At which share of Ge replaced by Fe does the lattice parameter c of GeTe (R3m) reach 10.97 Å, within 0.01 Å? This is answered with PET-OMat-S calculations in UPET 0.3.1. Only the following settings can be run: 0, 3.7, 6.25 and 12.5 %.

The first run, at 0 %, gives 11.04 Å. First run: extreme setting, value too high. Only the settings on one side remain, so 3.7 % comes next. Result: 11.00 Å. The linear estimate from the last two runs is about 6.5 %. The nearest setting that can be used is 6.25 %. It gives 10.97 Å. This is within the tolerance, so the search stops here.